### Finding a match for a given density in crystals of three elements

There are 14 crystals of three elements. We need one with a density of 4.02 g/cm³ within 0.30 g/cm³. Each candidate is run separately with PBEsol in VASP.

Known mean atomic mass for all candidates:

```
candidate,structure,mean atomic mass (u)
NiPtGe2,Pm,99.8
CrWSi4,C2/m,58.0
Mg3PbSe4,Pm-3m,74.5
Cu3AsSe3,R3c,71.8
BaCrO3,cubic perovskite,47.5
NbCrN2,R-3m,43.2
Cr3Te2Se,P-6m2,81.7
Fe3Co4Ni,Amm2,57.7
AgSi2P3,Imm2,42.8
Ta2W2Mo,Fmm2,165.1
MgGaIn2,I-4m2,80.9
Ca2AsH,P4/mmm,39.0
AlBN2,R3m,16.5
Al4GaAs5,Imm2,55.2
```

Earlier results for crystals of three elements show that a higher mean atomic mass mostly goes with a higher density. This guides the choice.

Start: NbCrN2, with a density of 7.61 g/cm³. The result is above target. We move to a lower mean atomic mass and pick AlBN2 (16.5 u). Result: 3.33 g/cm³. Too low. We choose Ca2AsH, with a higher mean atomic mass of 39.0 u. It gives 3.04 g/cm³. The result for Ca2AsH moved away from the target, against the rule of thumb. The mean atomic mass does not decide alone. The search continues. Since the value is below the target, AgSi2P3 follows, its mean atomic mass of 42.8 u being higher. It returns 3.72 g/cm³. This crystal fits the target 4.02 g/cm³. The search ends here, after four runs.